To find which of 13 crystals of space group P-43m has an elastic constant C11 within 10.00 GPa of 386.54 GPa, I calculated the candidates in turn with PBE, using VASP 6.6.1. The table below lists the mean nearest-neighbour distance of each candidate, which I took from earlier calculations.

```
candidate	mean nearest-neighbour distance (Å)
Ta4GeC3	2.163
Na3LiCl4	2.528
Mg4SnN4	2.099
Cs4SnS4	2.930
Si5Sn3	2.492
Ge3C5	1.787
ZnBe3Se4	2.288
Al4PN3	2.004
Mg4TiN4	2.084
Al3GaP4	2.383
B4PN3	1.670
ZnCd3Se4	2.574
Y3BePS4	2.383
```

I chose with one rule in mind: for crystals of space group P-43m, earlier results show the mean nearest-neighbour distance and the elastic constant C11 mostly move in opposite directions, so a larger mean nearest-neighbour distance points to a lower elastic constant C11.

1. I started with Na3LiCl4, whose elastic constant C11 came out at 21.21 GPa.
2. That was too low. I tried Ge3C5 next, with a mean nearest-neighbour distance of 1.787 Å, which is smaller, and found 380.96 GPa.

So this one fits, and I did not need to look further.